**A target minimum direct gap among crystals that contain zinc**

We want to find, among 10 crystals that contain zinc, a crystal whose minimum direct gap is 1.622 eV, allowing 0.080 eV. The minimum direct gap is calculated for one candidate after another with r2SCAN in the unnamed plane-wave code. Before these calculations, the structures had been relaxed with a different method, PBE.

The mean atomic mass is already known for each candidate, as listed below.

| candidate | mean atomic mass (u) |
|---|---|
| Mg6ZnS7 (R-3m) | 31.1 |
| Zn2Cd2Te3Se (R3m) | 102.2 |
| InGaZnO4 (R3m) | 44.8 |
| Ca3Zn2O5 (R-3m) | 33.1 |
| CaZn4CdO6 (Cm) | 42.5 |
| Mg2ZnGeO4 (Amm2) | 31.3 |
| Zn4Te2SeS (Cm) | 78.5 |
| Zn3CdSe2S2 (P3m1) | 66.3 |
| Zn2Ga2CdO6 (R3m) | 43.5 |
| Sc2Zn2CdO6 (R3m) | 39.0 |

Among crystals that contain zinc, a higher mean atomic mass has mostly gone with a smaller minimum direct gap in earlier results. We use this to decide which candidate to try. Our first choice is Zn3CdSe2S2. The result is 1.217 eV. We are below the target, so we move to a lower mean atomic mass and take InGaZnO4 (44.8 u). The result is 1.582 eV. The search is complete after two runs, since this crystal meets the requirement.